We ask what biaxial strain in the (001) plane brings the density of MnFeNi9Pt (Amm2) to 9.85 g/cm³, allowing a deviation of 0.02 g/cm³. The answer is sought through calculations with SevenNet-0 in SevenNet 0.13.0. It should be kept in mind that the available settings are restricted to -1.2, 0, +1.2 and +2.4 %, and no calculation can be performed between or beyond them.

We begin at 0 %, where the calculation gives 10.11 g/cm³. It is known that stretching a crystal usually lowers its density. With the current value too high, this fixes the side on which the search must continue, and the run with +1.2 % returned 9.98 g/cm³. On a linear estimate based on the last two runs the target lies at roughly +2.4 %. Of the settings available, +2.4 % comes closest, and there the result is 9.84 g/cm³. The value is within the tolerance, so the search stops at this point.